At which pressure does the effective hole mass of Cs4Au6S5 (P31m) come to 2.532 mₑ? The answer is found by calculations with r2SCAN in VASP. A deviation of up to 0.020 mₑ is accepted. Calculations are restricted to the settings 0, 0.5, 1 and 2 GPa.

The starting setting is 0 GPa. The calculated value there is 2.645 mₑ.

The first run used the setting at one end of the range, and its value is too high. Only settings on one side of it remain. The next run uses 0.5 GPa. It gives 2.520 mₑ.

This value lies within the tolerance. The search is complete after two runs.